# Picking a crystal from crystals of three elements by its elastic constant C12

The question is which of 13 crystals of three elements has an elastic constant C12 of 47.61 GPa, within 4.00 GPa. I calculated candidates one at a time using SevenNet-l3i5 in SevenNet.

The mean nearest-neighbour distance of each candidate is already known from earlier calculations, and I list it in the table below.

```
candidate	structure	mean nearest-neighbour distance (Å)
MnZnO2	P3m1	2.03
TiCoSi	half-Heusler	2.40
Ga4AgPt	P4/mmm	2.64
AlInO3	cubic perovskite	2.01
MnNiP2	P-3m1	2.32
Lu3GaO6	R3	2.09
Cr6FeNi	Pm-3	2.29
Hf7NbC4	R3m	2.23
CdPb2Te3	P-3m1	3.18
BaTaO3	cubic perovskite	2.24
Cr3InN4	Pm-3m	2.17
CdAuSn2	P-6m2	2.88
Y2ZnPt	P4/mmm	3.06
```

I chose the next candidate using a trend from earlier results for crystals of three elements: where the mean nearest-neighbour distance is larger, the elastic constant C12 is mostly lower. I started with AlInO3, which gives 140.90 GPa. That is too high, so next is a crystal with a larger mean nearest-neighbour distance: Ga4AgPt, with 2.64 Å. It gives 46.87 GPa. This is the crystal I was looking for, so the search ends here.